The question is which of 12 films that contain magnesium reaches a band gap of 2.67 eV, with a tolerance of 0.10 eV. PBEsol calculations in VASP 6.6.1 test one candidate at a time. The table lists the mean nearest-neighbour distance for each candidate, taken from earlier calculations.

```json
[
  {"candidate": "Mg3Al4Tl2Cu3(001)", "crystal structure": "–", "film": "11 Å, Tl at the surface", "mean nearest-neighbour distance (Å)": 2.598},
  {"candidate": "MgTe(10-10)", "crystal structure": "wurtzite", "film": "7.9 Å", "mean nearest-neighbour distance (Å)": 2.720},
  {"candidate": "Mg2AsCl(11-20)", "crystal structure": "R3m", "film": "6.5 Å", "mean nearest-neighbour distance (Å)": 2.533},
  {"candidate": "Mg2CdO3(100)", "crystal structure": "C2/m", "film": "13.2 Å", "mean nearest-neighbour distance (Å)": 2.122},
  {"candidate": "Mg2Cd3Te5(11-20)", "crystal structure": "R3m", "film": "9.2 Å", "mean nearest-neighbour distance (Å)": 2.757},
  {"candidate": "MgZn2O3(100)", "crystal structure": "C2", "film": "9.7 Å", "mean nearest-neighbour distance (Å)": 1.927},
  {"candidate": "Y3Mg3InTl2(10-10)", "crystal structure": "–", "film": "13 Å, In at the surface", "mean nearest-neighbour distance (Å)": 2.980},
  {"candidate": "MgZnHg3Te5(100)", "crystal structure": "Imm2", "film": "4.5 Å", "mean nearest-neighbour distance (Å)": 2.693},
  {"candidate": "Mg2Zn3S5(11-20)", "crystal structure": "R3m", "film": "5.8 Å", "mean nearest-neighbour distance (Å)": 2.304},
  {"candidate": "MgAg2Au3(11-20)", "crystal structure": "–", "film": "9 Å, Mg at the surface", "mean nearest-neighbour distance (Å)": 2.778},
  {"candidate": "MgSe(10-10)", "crystal structure": "wurtzite", "film": "7.3 Å", "mean nearest-neighbour distance (Å)": 2.497},
  {"candidate": "MgCdF4(100)", "crystal structure": "Cmmm", "film": "7.0 Å", "mean nearest-neighbour distance (Å)": 2.021}
]
```

Among films that contain magnesium, a larger mean nearest-neighbour distance mostly goes with a smaller band gap, according to earlier results. The choice of candidate follows this. The first candidate is MgAg2Au3(11-20), and its band gap comes out as 0.00 eV. The result is too low. Next is MgCdF4(100), whose mean nearest-neighbour distance is smaller at 2.021 Å, and it gives 3.77 eV. A straight line through the last two results puts the target at a mean nearest-neighbour distance of about 2.242 Å. Of those left, Mg2Zn3S5(11-20) comes nearest (2.304 Å), and it gives 2.81 eV. Since the value is too high, MgSe(10-10) follows, with its larger mean nearest-neighbour distance of 2.497 Å. The result is 2.72 eV. It is therefore the crystal that was sought, and no further candidates need checking.